# Which of the sheets that contain zirconium has the wanted ionisation energy?

The goal is an ionisation energy of 5.756 eV, within 0.040 eV. There are 11 sheets that contain zirconium to choose from, and each is calculated with PBE+D3(BJ) in GPAW only when needed.

Earlier calculations give the mean nearest-neighbour distance of each candidate, listed in the table below.

```json
[
  {"candidate": "ZrHf2S6", "form": "single layer", "mean nearest-neighbour distance (Å)": 2.55},
  {"candidate": "ZrSeS", "form": "parallel, Se over Se", "mean nearest-neighbour distance (Å)": 2.60},
  {"candidate": "ZrBrN", "form": "turned 180°, Br over Br", "mean nearest-neighbour distance (Å)": 2.39},
  {"candidate": "Zr2PtSnS8", "form": "2 layers", "mean nearest-neighbour distance (Å)": 2.47},
  {"candidate": "ZrSe3", "form": "single layer", "mean nearest-neighbour distance (Å)": 2.56},
  {"candidate": "ZrHf3Se4S4", "form": "2 layers", "mean nearest-neighbour distance (Å)": 2.59},
  {"candidate": "ZrHf4S10", "form": "single layer", "mean nearest-neighbour distance (Å)": 2.55},
  {"candidate": "Zr2HfSe6", "form": "single layer", "mean nearest-neighbour distance (Å)": 2.68},
  {"candidate": "ZrSn3Se8", "form": "2 layers", "mean nearest-neighbour distance (Å)": 2.70},
  {"candidate": "ZrHf4Se10", "form": "single layer", "mean nearest-neighbour distance (Å)": 2.67},
  {"candidate": "Zr2HfS6", "form": "2 layers", "mean nearest-neighbour distance (Å)": 2.55}
]
```

In earlier results for sheets that contain zirconium, crystals with a larger mean nearest-neighbour distance mostly show a lower ionisation energy. That is the rule used here to select candidates.

1. The search begins with Zr2HfS6, whose ionisation energy is 6.358 eV.
2. The result is too high, so the search moves to a larger mean nearest-neighbour distance. For ZrHf4Se10, with 2.67 Å, the value is 5.478 eV.
3. A straight line through the last two results puts the target at a mean nearest-neighbour distance of about 2.63 Å. Among the candidates left, ZrSeS comes nearest (2.60 Å), and it gives 5.736 eV.

The search among the candidates therefore ends with this crystal, whose result lies within the tolerance.